Setting the share of N replaced by As to obtain a given bulk modulus for GaN (wurtzite)

Using PBEsol in VASP, we determine the share of N replaced by As at which GaN (wurtzite) attains a bulk modulus of 155.46 GPa, to within 6.00 GPa. We compute this quantity only at 0, 16.7, 66.7, 83.3 and 100 %.

The search begins at 0 %, which yields 188.20 GPa.

Because the first run sits at an extreme setting and its value exceeds the target, every remaining candidate lies on one side. The next run uses 66.7 % and yields 95.17 GPa.

A linear estimate from the last two runs puts the target near 23 %, so we run at 16.7 %, the closest available setting, and obtain 154.46 GPa.

With this value inside the tolerance around the target of 155.46 GPa, the search concludes.

We summarize all of these runs below, in the order in which they were made.

```
share replaced (%)  bulk modulus (GPa)
0                               188.20
66.7                             95.17
16.7                            154.46
```